**Search over biaxial strain in the (0001) plane for a target density in Ge7Sn3 (R3m)**

At which biaxial strain in the (0001) plane does the density of Ge7Sn3 (R3m) come to 5.136 g/cm³, within 0.009 g/cm³? PBE calculations in VASP 6.6.1 were used to find out. The available runs covered 0, +0.75, +1.5 and +2.25 %, and nothing in between or beyond.

Run one was done at 0 % and gave 5.196 g/cm³. Because stretching a crystal usually lowers its density, and because the value so far was too high, the search continued with +0.75 %. This run gave 5.137 g/cm³. The tolerance was met, and the search ended here.